# Screening crystals that contain silicon for a prescribed density

Among 15 crystals that contain silicon, one is to be found whose density equals 8.2 g/cm³ within a tolerance of 0.2 g/cm³. The candidates are calculated one after another, with PBE in VASP. For all candidates, the mean atomic mass is known in advance. The values are as follows.

\begin{tabular}{lrr}
\hline
candidate & structure & mean atomic mass (u) \\
\hline
Y12SiO20 & I23 & 43 \\
ZrSi4Ge5 & R3m & 57 \\
ZrWSi4 & C2/m & 65 \\
SiGeSn2C4 & P3m1 & 48 \\
Co2RuSi6 & P-3m1 & 43 \\
Ni2SiO4 & spinel & 30 \\
SiSb2O7 & P6\_3/m & 38 \\
Ti2V2Si3Ge & Pm & 44 \\
Co2RuSi6 & Immm & 43 \\
YCu2SiGe & I4mm & 63 \\
Si5C2 & Imma & 23 \\
Ru2Si & P6\_3/mmc & 77 \\
PdSi & zinc blende & 67 \\
NdCoAuSi3 & P-6m2 & 81 \\
Ti2PdPtSiGe & Pmm2 & 83 \\
\hline
\end{tabular}

For crystals that contain silicon, earlier results indicate that the density is mostly higher where the mean atomic mass is higher. This trend is used in choosing the next candidate.

The first candidate is Y12SiO20, and its density is found to be 5.5 g/cm³.

As the result is too low, PdSi is taken next, its mean atomic mass of 67 u being higher. The calculation gives 5.5 g/cm³.

This is too low, so a crystal with a higher mean atomic mass is taken next: NdCoAuSi3, whose mean atomic mass is 81 u. It gives 8.1 g/cm³.

This result is within the tolerance of the target, so the search among the crystals is complete.